Target: a formation energy of -1.013 eV/atom for Si3N4 (P6_3/m), within 0.080 eV/atom. The setting varied is share of Si replaced by Sn, and each run uses r2SCAN in VASP. No settings other than 0, 16.7, 83.3 and 100 % are available for calculation.

The search starts at 100 %, which gives 0.172 eV/atom. Too high at the first, end-of-range setting. That leaves settings on one side only. The next, 83.3 %, gives 0.001 eV/atom.

Moving on in the same direction to 16.7 % gives -0.981 eV/atom. This is within the tolerance, so the search ends.